This study seeks the share of Se replaced by S that brings the band gap of Mg3ZnSe4 (Cm) to 2.828 eV, within 0.040 eV, by means of r2SCAN calculations with VASP 6.6.1. Calculations could be carried out only at 0, 25, 50, 75 and 100 %.

The search starts at 75 % and returns 3.226 eV. Because the value is too high and one run alone does not reveal which way to proceed, a second calculation at 25 % is carried out. It returns 2.820 eV. This value lies within the tolerance, and the search therefore ends after two runs.